**YScIn2N4 (Cm): setting the band gap by varying the biaxial strain in the (100) plane**

A band gap of 1.128 eV, within 0.010 eV, is targeted for YScIn2N4 (Cm) by varying the biaxial strain in the (100) plane. All runs were made in VASP with PBE. Only a fixed set of settings can be used for the runs, namely -2, -1, 0, +1 and +2 %.

The initial run was done at +1 % and yields 0.972 eV.

The value is below the target. Since a single run does not show which way to go, a second one was made at +2 %, giving 0.881 eV.

The linear estimate based on the last two points is about -0.7 %. Since -1 % is the nearest setting that can be used, it was run next and yields 1.125 eV.

This falls within the tolerance, so the search is complete after three runs.